Among 9 films that contain sulfur, one with an electron affinity of 4.48 eV is wanted. Results within 0.08 eV count as a match. The electron affinity comes from PBE+D4 calculations in CP2K 2026.2, done for one candidate after another. Before these calculations, all structures were relaxed with PBE. For each candidate, the band gap is already known from earlier work. The table shows these values.

```
candidate         crystal structure    film  band gap (eV)
Hg2SeS(11-20)                  P3m1   8.7 Å           0.91
ZnCdHg2S4(010)                   Cm   6.2 Å           1.38
CsRbGa2S4(100)                   C2  10.6 Å           2.34
Al2CS(11-20)                   R-3m   9.6 Å           0.17
CuInS2(110)                   I-42d   7.9 Å           0.68
Cd5Te2S3(100)                 I-4m2   4.4 Å           1.48
MgHg2SeS2(11-20)               P3m1   6.4 Å           1.32
Zn5Se3S2(100)                 I-4m2   8.0 Å           2.04
BaS2(010)                      C2/c   9.6 Å           1.69
```

We use a trend to guide the search. For films that contain sulfur, earlier results link a larger band gap to a smaller electron affinity in most cases.

For the first run, I chose Zn5Se3S2(100). Its calculated electron affinity is 3.66 eV.

This is too low. The next choice is MgHg2SeS2(11-20), which has a smaller band gap of 1.32 eV. Its result is 4.46 eV.

The result lies within the tolerance. This crystal is the answer, found after two runs.